## Screening crystals of three elements for a chosen volume per atom

We now ask which of 16 crystals of three elements has a volume per atom of 31.1 Å³, within 0.8 Å³, calculating the volume per atom for one candidate at a time with PBE in GPAW 26.7.0. The table below lists the mean atomic mass of every candidate, which is known in advance.

| candidate | structure | mean atomic mass (u) |
|---|---|---|
| WSiO4 | Cmmm | 46.0 |
| Li2AlPd | F-43m | 36.8 |
| In3SbAs2 | Imm2 | 102.7 |
| ZrNiP | P-62m | 60.3 |
| In2Cu3Sn2 | C2/m | 94.0 |
| Zn3CdTe4 | P-43m | 102.4 |
| Ag2BrCl | P3m1 | 82.8 |
| SiSn3C4 | P-43m | 54.0 |
| ZrWN2 | P-3m1 | 75.8 |
| TiNbAl4 | Amm2 | 41.5 |
| HfTiO4 | Cmmm | 48.4 |
| TiNbGe2 | Pmm2 | 71.5 |
| LiAlS2 | I-42d | 24.5 |
| Zr3Hf2Se10 | C2/m | 94.7 |
| Si2Sb2O | I4/mmm | 63.1 |
| HfZnO3 | R3c | 58.4 |

Our choice is guided by earlier results for crystals of three elements, in which a higher mean atomic mass mostly went along with a larger volume per atom.

For the first candidate, In2Cu3Sn2, the volume per atom comes to 20.1 Å³. To raise the result, a candidate with a higher mean atomic mass is selected: In3SbAs2 (102.7 u), giving 31.5 Å³. With this result inside the tolerance, we have found the crystal we were looking for.